## Finding the biaxial strain in the (001) plane that gives Nb (bcc) a target Fermi velocity

The task is to find the biaxial strain in the (001) plane that gives Nb (bcc) a Fermi velocity of 5.62 ×10⁵ m/s, to within 0.01 ×10⁵ m/s. The runs use PBEsol in VASP. Calculations are available only at the following settings: -1, 0, +1 and +2 %.

A first calculation at 0 % yields 5.72 ×10⁵ m/s. The value is above the target, but the direction is not yet known, so we try +2 %. This gives 5.50 ×10⁵ m/s.

Drawing a straight line through the last two results puts the target near +0.9 %. At the nearest setting, +1 %, the result is 5.62 ×10⁵ m/s. This meets the target: at +1 % the value is 5.62 ×10⁵ m/s, after three runs.